**Finding the strain along [010] under uniaxial stress at which TaNb2VO8 (Cmmm) has the required mean nearest-neighbour distance**

The aim is to find the strain along [010] under uniaxial stress at which the mean nearest-neighbour distance of TaNb2VO8 (Cmmm) comes to 2.016 Å, within 0.001 Å, using MACE-MPA-0 calculations in MACE. The accessible settings are limited to -0.75, 0, +0.75 and +1.5 %, and no intermediate values can be run.

At -0.75 %, the first run gives 2.011 Å. It is known that stretching a crystal usually moves its atoms apart. With the current value too low, the search moves to +0.75 %, and the run returns 2.016 Å. Here the result falls within the tolerance, which concludes the search.